Finding the share of Ge replaced by Sn at which Si11Ge3C2 (Cm) reaches a target density

The aim here is to find the share of Ge replaced by Sn at which the density of Si11Ge3C2 (Cm) equals 3.70 g/cm³ to within 0.02 g/cm³. The calculations use PBEsol as implemented in GPAW. Calculations are available only at 0, 33.3, 66.7 and 100 %.

The search starts at 0 %, where the result is 3.23 g/cm³. A value that is too low at the extreme setting of the range leaves only one direction open. The search continued with 66.7 % and obtained 3.56 g/cm³. A straight line through the last two runs reaches the target at about 95 %. The nearest available setting is 100 %, which gives 3.70 g/cm³. With this result inside the tolerance, the search is complete.